Finding the pressure that gives a target volume per atom for ZrTiO4 (R-3m)

For ZrTiO4 (R-3m), I searched for the pressure that gives a volume per atom of 9.92 Å³ within 0.01 Å³, using PBEsol in Quantum ESPRESSO. There are no runs outside 0, 1.5, 3 and 6 GPa, so intermediate settings cannot be checked.

At 0 GPa the result is 9.97 Å³. Current result: too high. Pressure lowers the volume per atom, so the correction points one way, and 3 GPa is the next run. It gives 9.86 Å³.

A straight-line estimate through the last two runs gives about 1.4 GPa. Running the nearest setting, 1.5 GPa, yields 9.92 Å³. That is within the tolerance of the target, so the search stops here after three runs.

Below is the complete record of runs, in chronological order.

| pressure (GPa) | volume per atom (Å³) |
|---|---|
| 0 | 9.97 |
| 3 | 9.86 |
| 1.5 | 9.92 |